## Finding a target longitudinal speed of sound among crystals of space group Cmmm

We look for a longitudinal speed of sound of 4.93 km/s, within 0.10 km/s, among 11 crystals of space group Cmmm. Each candidate is calculated separately. The method is HSE06, the unnamed program.

For each candidate we already know the mean atomic mass:

| candidate | mean atomic mass (u) |
|---|---|
| AlMoO4 | 31.2 |
| InMoO4 | 45.8 |
| Ti6Co2NiW3 | 84.6 |
| ZrTaCo4Si4 | 62.0 |
| GaMoO4 | 38.3 |
| HfTi2N | 72.1 |
| Al4Ni3Ag | 49.0 |
| CoIr2Sn3 | 133.3 |
| Al3Rh5 | 74.4 |
| ScWO4 | 48.8 |
| MnCd2Re5Ge4 | 125.1 |

Earlier results hold a useful hint for crystals of space group Cmmm. Those with a higher mean atomic mass tend to have a lower longitudinal speed of sound. So the mean atomic mass guides the search. The first candidate is Al3Rh5. Its longitudinal speed of sound comes out as 6.30 km/s. This is too high. So we pick a crystal with a higher mean atomic mass: MnCd2Re5Ge4, with 125.1 u. It gives 4.91 km/s. It is within the tolerance, so the search ends with this crystal.